The task is to find which of 11 crystals that contain indium has a minimum direct gap of 0.36 eV, within 0.03 eV. The minimum direct gap is calculated for one candidate at a time with PBE in FLEUR MaX-R8.1. Structures were taken from a prior relaxation with PBE+D3(BJ).

The following table lists the candidates with their mean atomic masses, which are known beforehand.

```
candidate  structure  mean atomic mass (u)
In2SeS         P-3m1                 85.17
GaInSe2          R3m                 85.62
GaIn2Se3        C2/m                 89.38
GaInS2           R3m                 62.17
GaInSe2        P-6m2                 85.62
AlInS3            Cm                 47.60
InCuBr4         C2/m                 83.00
InTe           P-6m2                121.21
InS              R3m                 73.44
InSe        P6_3/mmc                 96.90
ScInTeSe2        R3m                 89.06
```

For crystals that contain indium, earlier results indicate that a higher mean atomic mass mostly goes with a smaller minimum direct gap. The next candidate is chosen on this basis. The search starts with GaInS2, which gives 0.94 eV. Too high. Moving to a higher mean atomic mass, the next run is GaInSe2 (R3m) (mean atomic mass 85.62 u), with a result of 0.34 eV. This crystal is the one sought, and the search ends.